# Biaxial strain in the (001) plane and the volume per atom of Ru3WO8 (Pmmm)

Calculations with r2SCAN in VASP 6.6.1 show at which biaxial strain in the (001) plane the volume per atom of Ru3WO8 (Pmmm) comes to 10.648 Å³, within 0.010 Å³. We can compute results at -0.5, 0, +0.5 and +1 %, and at no other setting.

We start at +1 %. The result is 10.881 Å³. A value that is too high calls for a change of setting. Since stretching a crystal usually gives it more volume, the change went toward 0 %. This gave 10.722 Å³. By a linear estimate from the last two runs, the target lies near −0.47 %. The closest setting is −0.5 %. Its result is 10.645 Å³. This is within the tolerance, and the search ends.